At which pressure does LaInSb (I4_1md) attain a volume per atom of 30.9 Å³, within a tolerance of 0.1 Å³? Calculations with PBE in VASP are used to answer this. Calculations are available only at the following settings: 0, 0.5, 1, 1.5 and 2 GPa.

An initial calculation at 0 GPa yields 31.6 Å³.

At this stage the result is too high. It is known that pressure lowers the volume per atom. The search therefore moves to 1 GPa, where the calculated value is 30.9 Å³. This is sufficiently close to 30.9 Å³, and the search concludes at this point.